# Selecting from sheets that contain sulfur by minimum direct gap

This search covers 12 sheets that contain sulfur. We seek a minimum direct gap of 0.998 eV within 0.040 eV. Each candidate is calculated in turn with PBEsol in VASP 6.6.1. Earlier calculations provide the following values of mean nearest-neighbour distance.

```json
[
  {"candidate": "YSnSbS4", "mean nearest-neighbour distance (Å)": 2.724},
  {"candidate": "VReSe2S2", "mean nearest-neighbour distance (Å)": 2.378},
  {"candidate": "Ge2BiSbS5", "mean nearest-neighbour distance (Å)": 2.681},
  {"candidate": "GaBiS3", "mean nearest-neighbour distance (Å)": 2.444},
  {"candidate": "Sc2Sb2Te5S", "mean nearest-neighbour distance (Å)": 2.762},
  {"candidate": "GaSBr", "mean nearest-neighbour distance (Å)": 2.443},
  {"candidate": "InBi2Sb3S9", "mean nearest-neighbour distance (Å)": 2.661},
  {"candidate": "Ga3In3Se4S2", "mean nearest-neighbour distance (Å)": 2.460},
  {"candidate": "In2Ge2S5", "mean nearest-neighbour distance (Å)": 2.593},
  {"candidate": "Sc2Ge2S5", "mean nearest-neighbour distance (Å)": 2.573},
  {"candidate": "ZnAl2S4", "mean nearest-neighbour distance (Å)": 2.257},
  {"candidate": "NbSeSBr2", "mean nearest-neighbour distance (Å)": 2.441}
]
```

In earlier results for sheets that contain sulfur, a smaller minimum direct gap mostly comes with a larger mean nearest-neighbour distance. Candidates are chosen with this in mind.

First, VReSe2S2: the minimum direct gap is 1.311 eV. Since the value is too high, we try GaBiS3. Its mean nearest-neighbour distance of 2.444 Å is larger. The result is 1.885 eV. For GaBiS3, the value went the wrong way. The mean nearest-neighbour distance alone does not decide the result. We continue. Since the value is too high, we try Sc2Sb2Te5S. Its mean nearest-neighbour distance of 2.762 Å is larger. The result is 0.844 eV. By a straight line through the last two points, the target lies near a mean nearest-neighbour distance of 2.715 Å. We take YSnSbS4, with 2.724 Å, and obtain 0.985 eV. This crystal is the one sought, and the search stops.